# The net spin moment per atom across films that contain nickel and the search for a target value

Using PBE in Quantum ESPRESSO, we calculate the net spin moment per atom of 12 films that contain nickel one by one until a value of 0.532 μB, within 0.050 μB, is found.

For each candidate, the density of states near the Fermi level from earlier calculations is given in the table below.

```
candidate        crystal structure                     film  DOS within 0.2 eV of the Fermi level (states/eV per atom)
NiPt3(111)              Cu3Au type                    9.0 Å                                                        1.7
AlCoNi3Pt(100)                   –  13 Å, Al at the surface                                                        1.1
Fe2NiPt(110)                  Pmmm                    6.4 Å                                                        0.9
Fe3Ni3Pt2(111)                   –   9 Å, Ni at the surface                                                        1.0
NiPt(110)                   P4/mmm                    7.7 Å                                                        1.6
CoNiCu(11-20)                 P3m1                    6.3 Å                                                        1.1
NiPdPt2(110)                  Pmmm                    8.9 Å                                                        1.7
FeNi2(110)                  I4/mmm                    3.6 Å                                                        1.2
CrNiTe2(010)                  Imm2                   11.4 Å                                                        0.7
CoNi2Cu(110)                  P4mm                    3.5 Å                                                        1.5
MnFeNi4Si2(110)                  –   8 Å, Fe at the surface                                                        0.8
FeNi(10-10)                   R-3m                    4.4 Å                                                        1.2
```

For films that contain nickel, earlier results indicate that the net spin moment per atom is mostly smaller when the density of states near the Fermi level is higher. The search makes use of this.

The search begins with CoNiCu(11-20). Its net spin moment per atom is 0.835 μB. The value exceeds the target, so we turn to a higher density of states near the Fermi level and calculate FeNi2(110) (1.2 states/eV per atom), which yields 1.485 μB. Contrary to the rule of thumb, FeNi2(110) takes the result further from the target. The density of states near the Fermi level evidently does not decide alone, and we continue. Since the result is too high, the next candidate should have a higher density of states near the Fermi level. We choose NiPt3(111), with 1.7 states/eV per atom, and obtain 0.332 μB. A straight line through the last two results puts the target at a density of states near the Fermi level of about 1.6 states/eV per atom. Of the crystals left, NiPt(110) comes nearest, with 1.6 states/eV per atom, and gives 0.547 μB. This crystal is therefore the one that was sought, and the search ends after four runs.